# Looking through films that contain gallium for the right minimum direct gap

Among 10 films that contain gallium, we looked for a crystal whose minimum direct gap came to 2.025 eV, to within 0.050 eV, running r2SCAN in the unnamed plane-wave code for one candidate at a time.

Earlier calculations had already given us the mean nearest-neighbour distance of all the candidates. They are listed here.

| candidate | crystal structure | film | mean nearest-neighbour distance (Å) |
|---|---|---|---|
| GaAgBrN(11-20) | R3m | 8.3 Å | 2.0916 |
| Ga2HgSe2(010) | – | 9 Å, Se at the surface | 2.5688 |
| AlGaIn2Sb4(010) | Cm | 6.8 Å | 2.7066 |
| AlGaInAs3(10-10) | – | 7 Å, As at the surface | 2.4556 |
| AlGaBi2(11-20) | P3m1 | 6.7 Å | 2.7384 |
| GaAs(10-10) | wurtzite | 17.5 Å | 2.4285 |
| Al4GaAs4P(11-20) | R3m | 8.0 Å | 2.4015 |
| Al2Ga3InSb6(10-10) | P31m | 19.7 Å | 2.6629 |
| AlGa2N3(100) | Imm2 | 6.3 Å | 1.8481 |
| AlGa4InN6(010) | Cm | 14.7 Å | 1.9126 |

Earlier work on films that contain gallium had shown that a larger mean nearest-neighbour distance mostly meant a smaller minimum direct gap, so we chose accordingly.

Our first calculation was for Al2Ga3InSb6(10-10) and gave a minimum direct gap of 0.866 eV. That was too low, so the next crystal had a smaller mean nearest-neighbour distance. It was GaAgBrN(11-20), with 2.0916 Å, and it gave 0.888 eV. To bring the value up, the next pick had a smaller mean nearest-neighbour distance. It was AlGa2N3(100), whose mean nearest-neighbour distance was 1.8481 Å, and the result was 2.451 eV. The linear estimate from the last two results gave a mean nearest-neighbour distance of about 1.9145 Å for the target. Nearest among the rest was AlGa4InN6(010), at 1.9126 Å, with a result of 2.097 eV. We stopped the search without a match. Going by the rule that guided it and what we had already computed, the mean nearest-neighbour distance had to land between 1.9126 Å and 2.0916 Å to reach 2.025 eV. No candidate we hadn't tried yet sat in that window. Of everything we ran, AlGa4InN6(010) came closest, with 2.097 eV.